**Finding a crystal with a given minimum direct gap among crystals that contain caesium**

A crystal with a minimum direct gap of 2.713 eV, within 0.060 eV, was sought among 8 crystals that contain caesium. The minimum direct gap was calculated for one candidate after another with PBE+D3 in PySCF. Structural relaxation had been carried out beforehand with PBEsol. Known values of the mean atomic mass for all candidates are listed below.

| candidate | structure | mean atomic mass (u) |
|---|---|---|
| CsPbCl3 | cubic perovskite | 89.29 |
| CsPbF3 | cubic perovskite | 79.42 |
| CsPbI3 | cubic perovskite | 144.16 |
| CsPbBr3 | Pnma | 115.96 |
| CsPbBr3 | cubic perovskite | 115.96 |
| CsPbBr3 | I4/mcm | 115.96 |
| CsPbBr3 | Amm2 | 115.96 |
| CsSnI2Br | P4/mmm | 117.06 |

Among crystals that contain caesium, earlier results indicate that the minimum direct gap is mostly smaller where the mean atomic mass is higher. This served as a guide in the search.

1. For CsPbBr3 (I4/mcm), the first candidate, the minimum direct gap came out as 1.855 eV.
2. To bring the result up, CsPbCl3 was taken next, as its mean atomic mass of 89.29 u is lower. It gave 1.865 eV.
3. Too low a result was obtained, and the next candidate, CsPbF3, was picked for its lower mean atomic mass of 79.42 u. Its result is 2.681 eV.

The tolerance is met, so this is the crystal that was being looked for.